This search looks for the strain along [110] under uniaxial stress that gives Fe2CoNi (I-4m2) a volume per atom of 10.89 Å³, with a tolerance of 0.01 Å³. All runs use PBEsol in VASP. Runs are available only at -2.4, -1.2, 0, +1.2 and +2.4 %.

Starting at 0 % gives a value of 10.81 Å³. It is known that stretching a crystal usually gives it more volume. The value so far being too low, +2.4 % was chosen next and gave 10.91 Å³. With the target between the values at 0 % and +2.4 %, the run at +1.2 % comes next and gives 10.86 Å³. Between the adjacent settings +1.2 % and +2.4 %, the result passes the target of 10.89 Å³. Both values miss the tolerance. The best available is +2.4 %, giving 10.91 Å³. Interpolating linearly, the target would be reached at about +1.9 %.

All runs are listed below in the order in which they were carried out.

```
strain (%)  volume per atom (Å³)
0                          10.81
2.4                        10.91
1.2                        10.86
```